We ask at which biaxial strain in the (0001) plane the in-plane stress of Fe4Si3Ge (R3) reaches -5.3 GPa, within 0.8 GPa. We answer this with PBE calculations in SIESTA. Calculations are available only at -2, -1, +1 and +2 %.

The initial setting is +2 %. It yields 7.6 GPa.

The result to date is too high. The next step follows from the fact that more stretching needs more tensile stress. Setting -1 % gives -4.8 GPa. This is within the tolerance, so no further run is needed.